This section searches 13 crystals with the rock-salt structure for a maximum zone-centre phonon frequency without LO shift of 253 cm⁻¹ within 10 cm⁻¹, calculating one candidate at a time with PET-OMAD-S in UPET. The volume per atom of each candidate is known from earlier calculations and is listed in the following table.

| candidate | volume per atom (Å³) |
|---|---|
| LiCl | 16.233 |
| NiH | 6.179 |
| MgS | 17.352 |
| VO | 8.761 |
| CsI | 55.552 |
| VSi | 14.080 |
| MgSe | 20.196 |
| ScSb | 24.422 |
| SrSe | 29.750 |
| KCl | 30.404 |
| CaSe | 25.255 |
| VN | 8.432 |
| BaO | 20.913 |

The selection relies on a trend found earlier for crystals with the rock-salt structure: a larger volume per atom mostly accompanies a lower maximum zone-centre phonon frequency without LO shift. The search begins with MgSe. Its maximum zone-centre phonon frequency without LO shift is 188 cm⁻¹. Since the value is too low, the search moves to a smaller volume per atom and takes MgS (17.352 Å³), which yields 250 cm⁻¹. The result for MgS, 250 cm⁻¹, meets the target of 253 cm⁻¹. The search ends after two runs.